### Adjusting share of S replaced by Se to set the mean nearest-neighbour distance of LuS (rock salt)

The aim was a mean nearest-neighbour distance of 2.773 Å for LuS (rock salt), with a tolerance of 0.006 Å, reached by varying the share of S replaced by Se. All runs were done in VASP 6.6.1 at the SOGGA level. Runs were available for 0, 25, 50, 75 and 100 %, and only for these.

At 0 %, the starting point, the result was 2.647 Å.

The value from the first run was too low. That run had used an extreme setting, so all remaining settings lay on one side of it, and 50 % came next, giving 2.711 Å.

A linear estimate from the last two runs put the target at about 98 %. The run was made at 100 %, the closest setting available, and gave 2.769 Å.

The search ended here, since the result was within the tolerance.